**Matching a target density among crystals of space group I4/mmm**

Among 11 crystals of space group I4/mmm, a crystal with a density of 6.59 g/cm³, within 0.20 g/cm³, was sought. Candidates were calculated one after another with PBEsol in the unnamed plane-wave code.

The candidates and their known values of mean atomic mass were as follows.

\begin{tabular}{lr}
\hline
candidate & mean atomic mass (u) \\
\hline
Ba2Os & 155.0 \\
Ga3Sb & 82.7 \\
Ti4O3 & 34.2 \\
Sr3Zr2O7 & 46.4 \\
Tl & 204.4 \\
NbAl3 & 43.5 \\
LaC2 & 54.3 \\
Co & 58.9 \\
AlCr2 & 43.7 \\
Al3Au & 69.5 \\
Be12Mo & 15.7 \\
\hline
\end{tabular}

For crystals of space group I4/mmm, earlier results showed that the density was mostly higher where the mean atomic mass was higher. The search made use of this. The search started with NbAl3, for which the result was 4.68 g/cm³. This was too low, so a crystal with a higher mean atomic mass came next: Ga3Sb, with 82.7 u. It gave 6.67 g/cm³. With this result, the crystal that had been sought was found after two runs.